### Searching over the biaxial strain in the (001) plane to reach a target band gap for In4TeSeS2 (Pm)

The task was to find the biaxial strain in the (001) plane that brought the band gap of In4TeSeS2 (Pm) to 0.91 eV, within 0.02 eV. Each run was an HSE06@PBE calculation done in GPAW. The structures used here came from an earlier relaxation with PBEsol. We could only run calculations at -2.25, -1.5, -0.75 and 0 %, so we limited the search to these settings.

Our first run was at 0 %. It gave 1.05 eV. We had started at one end of the range, and the result there was already too high. Because no setting lay further out on that side, the search could only continue in the other direction. The next run used −1.5 % and returned 0.77 eV. A straight line through the last two runs reached the target at about −0.75 %. The nearest setting available was −0.75 %, which gave 0.91 eV. That result fell within the tolerance of the target, and we ended the search after three runs.